Finding the isotropic strain that gives GaCuSe2 (chalcopyrite) a chosen band gap

Using r2SCAN in the unnamed plane-wave code, I searched for the isotropic strain at which GaCuSe2 (chalcopyrite) has a band gap of 1.27 eV, with a tolerance of 0.04 eV. It should be said that runs could only be carried out at -4.67, -3.63, -1.27 and 0 %, and no intermediate settings were considered.

The search began with a run at -1.27 %, giving 0.74 eV. This is too low, and one run does not show which way to go, so a second run was made at -3.63 %. It gives 1.11 eV. The last two runs, joined by a straight line, point to about -4.7 %. At -4.67 %, the closest setting to that, the value is 1.29 eV. This is close enough to 1.27 eV to meet the tolerance, and so the search ended.